The biaxial strain in the (0001) plane needed for a target mean nearest-neighbour distance in Fe3Ni3Pt (R3m)

This search looks for the biaxial strain in the (0001) plane at which the mean nearest-neighbour distance of Fe3Ni3Pt (R3m) hits 2.5133 Å to within 0.0008 Å, using EAM as implemented in LAMMPS 22 Jul 2025. Runs are possible only at -2.4, -1.2, 0, +1.2 and +2.4 %.

Our first setting is 0 %. It gives 2.5093 Å.

The value so far is too low. Since stretching a crystal usually moves its atoms apart, the next setting to try is +1.2 %, which gives 2.5132 Å. This is within the tolerance, and the search is complete after two runs.